### Searching for a wanted minimum direct gap across crystals that contain gallium

Here we search among 13 crystals that contain gallium for a minimum direct gap of 1.64 eV. A result within 0.20 eV counts as a match. We calculate the candidates one after another with HSE06 in the unnamed code. Before these calculations, the crystal structures had been relaxed with PBE.

Before we start, it helps to look at the known mean atomic mass of each candidate, listed below.

```
candidate              mean atomic mass (u)
GaIn4As5 (I-4m2)                         90
Ca2GaSbO6 (P4/mmm)                       37
ScGa3C3 (P6_3/mmc)                       41
YGa2N3 (Immm)                            45
GaIn4As2P3 (I-4m2)                       77
AlGa2N3 (P6_3mc)                         35
LiGaAsCl (I2_12_12_1)                    47
Sc2GaInO6 (Cm)                           37
AlGaO3 (Cm)                              29
GaBO3 (R-3c)                             26
Ga2InN3 (P6_3mc)                         49
GaAs (wurtzite)                          72
AlGaCu2O4 (P-3m1)                        36
```

Let us use what is already known about crystals that contain gallium. For these crystals, earlier results show that a higher mean atomic mass mostly comes with a smaller minimum direct gap, and this helps us decide which candidate to try.

To begin, we calculate GaIn4As2P3 and obtain a minimum direct gap of 0.82 eV. Too low, so next comes GaAs with a lower mean atomic mass of 72 u, giving 1.01 eV. Joining the last two results with a straight line points to a mean atomic mass near 55 u. We choose Ga2InN3, whose mean atomic mass of 49 u is closest, and get 1.56 eV. That is within the tolerance, which means we have found the crystal we wanted.